Transverse strain of B2PN (P-4m2) as a function of strain along [001] under uniaxial stress

Calculations with r2SCAN in GPAW are carried out at several settings of strain along [001] under uniaxial stress in order to determine where the transverse strain of B2PN (P-4m2) reaches −0.089 %, within 0.020 %. The set of admissible settings is restricted to -1, -0.5, +0.5 and +1 %.

The first run, at +1 %, gives −0.191 %. With the value too low, the relation that a crystal that is stretched in one direction usually shrinks across it determines the side on which to continue. The run at −0.5 % returns 0.101 %.

On a linear estimate from the last two runs, the target lies near +0.48 %. The closest setting available is +0.5 %, and the result there is −0.097 %. As this lies within the tolerance, the search terminates here.

For reference, all runs described above are summarised below in chronological order.

```
strain (%)  transverse strain (%)
1                          −0.191
−0.5                        0.101
0.5                        −0.097
```